Which strain along [0001] under uniaxial stress brings the transverse strain of CoNi2Pt2Si4 (P3m1) to -0.11 %, within 0.02 %, was established by successive PBE calculations with GPAW 26.7.0. Only the settings -1, -0.5, +0.5 and +1 % can be examined, as the runs are restricted to these values.

The search begins at +1 %, where the value is -0.20 %.
Because a crystal that is stretched in one direction usually shrinks across it, a result that is too low points to the side of the range where -0.5 % lies, and the run at that setting gave 0.09 %.
A straight line through the last two results reaches the target at about +0.53 %. The nearest available setting is +0.5 %, which gives -0.10 %.
This lies within the tolerance, and the search ended there.